For MgZn2CdSe4 (Pm), the biaxial strain in the (001) plane that gives a volume per atom of 24.447 Å³ within 0.030 Å³ is determined with PET-MAD-S 1.6+D3(BJ), using UPET. Runs are restricted to -0.8, 0, +0.8 and +1.6 %.

The initial calculation is performed at +1.6 % and yields 25.070 Å³. The value obtained so far is too high. Since stretching a crystal usually gives it more volume, 0 % was run next, and 24.654 Å³ was obtained. By linear estimate, the target should be reached at about -0.80 %. The next run is therefore made at -0.8 %, which gives 24.441 Å³. The result is close enough to 24.447 Å³, so the search is ended. In total, three runs were made.